Volume per atom of crystals of space group R-3m: search for a target value

The volume per atom was to come to 11.307 Å³, within 0.500 Å³, for one of 11 crystals of space group R-3m. The candidates were calculated singly with PET-OMat-S in UPET 0.3.1. Known values of the mean atomic mass for the candidates were as follows:

| candidate | mean atomic mass (u) |
|---|---|
| TaRu3 | 121.04 |
| Ti4WC5 | 43.54 |
| Zr2Nb2WC5 | 61.22 |
| GaAgO2 | 52.40 |
| Ti2HC | 27.19 |
| Ni2Cu3 | 61.60 |
| Al5P2N3 | 23.89 |
| MgPb | 115.75 |
| AlGaAu2O4 | 69.33 |
| Li3Ni3CuO8 | 25.90 |
| In2AsP | 83.88 |

The choice was guided by earlier results for crystals of space group R-3m, in which a higher mean atomic mass mostly went with a larger volume per atom.

For AlGaAu2O4, the first candidate, the volume per atom came out as 11.985 Å³.

Since the value exceeded the target, Ni2Cu3, with its lower mean atomic mass of 61.60 u, was taken next, giving 11.273 Å³.

This crystal met the target within the tolerance, so the search ended here.